The question is which of the 12 gallium vacancies in crystals that contain arsenic reaches a defect formation energy of 3.339 eV within 0.070 eV. Each candidate gets its own calculation with PBEsol in GPAW.

Earlier calculations provide the maximum shift of a host atom of every candidate. The table shows them.

```
candidate   crystal structure                                       defect  max. shift of a host atom (Å)
Ga3InAs4                 Amm2   Ga vacancy (site 2 of 2), cell of 31 atoms                           0.32
Ga5BAs6                  Pmm2   Ga vacancy (site 2 of 3), cell of 23 atoms                           0.33
AlGaInAs3                Imm2                 Ga vacancy, cell of 29 atoms                           0.37
Ga3Sb2As                I-4m2  Ga vacancy (next to 4 Sb), cell of 29 atoms                           0.43
Al3GaBiAs3                R3m                 Ga vacancy, cell of 31 atoms                           0.35
Al5Ga2As7                  C2                 Ga vacancy, cell of 27 atoms                           0.35
Al3Ga2As5                 R3m   Ga vacancy (site 1 of 2), cell of 29 atoms                           0.28
Al3Ga4As7                 R3m   Ga vacancy (site 3 of 4), cell of 41 atoms                           0.31
Ga3AlAs4                 Pmm2   Ga vacancy (site 2 of 2), cell of 31 atoms                           0.26
AlGa5As6                 P3m1   Ga vacancy (site 1 of 5), cell of 47 atoms                           0.36
GaAs                     R-3m                 Ga vacancy, cell of 27 atoms                           0.59
GaAlAs2                   R3m                 Ga vacancy, cell of 27 atoms                           0.29
```

For gallium vacancies in crystals that contain arsenic, earlier results link maximum shift of a host atom and defect formation energy. A larger maximum shift of a host atom usually comes with a lower defect formation energy. The next candidate is chosen on this basis.

The first calculation, for the Ga vacancy in Al3GaBiAs3, gives 2.688 eV.

This is below the target. A candidate with a smaller maximum shift of a host atom is needed, and the Ga vacancy in Ga3AlAs4 (0.26 Å) is chosen. It gives 3.535 eV.

A linear estimate from the last two results gives a maximum shift of a host atom of about 0.28 Å. The nearest remaining candidate is the Ga vacancy in Al3Ga2As5, with 0.28 Å. Its result is 3.403 eV.

Its value meets the target of 3.339 eV. This is the crystal that was looked for.